**Setting the mean nearest-neighbour distance of CdTe (zinc blende) by varying the biaxial strain in the (001) plane**

Calculations with PBEsol in ABINIT 10.8.3 are used to find the biaxial strain in the (001) plane at which CdTe (zinc blende) has a mean nearest-neighbour distance of 2.7990 Å, to within 0.0010 Å. No settings other than -2.4, -1.2, 0, +1.2 and +2.4 % were considered in the runs.

At 0 %, the first run yields 2.8126 Å. The result is too high, and stretching a crystal usually moves its atoms apart. The next setting is therefore −1.2 %, for which 2.8054 Å is obtained. A straight line through the last two runs reaches the target at about −2.3 %. The nearest available setting, −2.4 %, gives 2.7984 Å. This is within the tolerance, and the search is ended.